The aim is to find the biaxial strain in the (0001) plane at which the minimum direct gap of Al4Se3S (P3m1) reaches 1.947 eV, to within 0.040 eV. This is answered with revPBE+D3(BJ) calculations in GPAW 26.7.0. Only the settings -3, -1.5, 0, +1.5 and +3 % are available for these runs.

At 0 %, the starting point, the result is 2.294 eV. This is above the target, and a single run does not show which way to move, so a second run is made at -3 %. It gives 2.386 eV. The step took the value away from the target, and so +1.5 %, on the other side, is tried next. It gives 1.942 eV. The result is within tolerance, which concludes the search. Interpolation between the results puts the setting for exactly 1.947 eV at approximately +1.48 %.